Tuning the volume per atom of Sc2GeTe2Se2 (R3m) through the pressure

The volume per atom of Sc2GeTe2Se2 (R3m) should come to 24.7 Å³, within 0.1 Å³. I searched for the pressure that does this, using LDA in CP2K. We can only run it at 0, 1, 2 and 3 GPa.

First I tried 0 GPa. The result was 26.4 Å³. The value so far is too high. We know that pressure lowers the volume per atom. So I tried 2 GPa next. It gives 24.8 Å³. This lies within the tolerance of the target. The search took two runs.